The aim was to find the biaxial strain in the (001) plane at which the density of SnO2 (rutile) reached 6.875 g/cm³, within 0.020 g/cm³. This was answered with PBEsol calculations in VASP 6.6.1. Only the settings -1, 0, +1 and +2 % were available for the runs.

At 0 %, the first run gave 6.830 g/cm³.

The result up to this point was too low, and stretching a crystal usually lowers its density. The search therefore went on with −1 %, which gave 6.918 g/cm³. The search ended without a match. The settings −1 % and 0 % are neighbours, and their results bracketed 6.875 g/cm³, yet both fell outside the tolerance. The nearest was −1 %, at 6.918 g/cm³. Linear interpolation between them placed the target at about −0.5 %.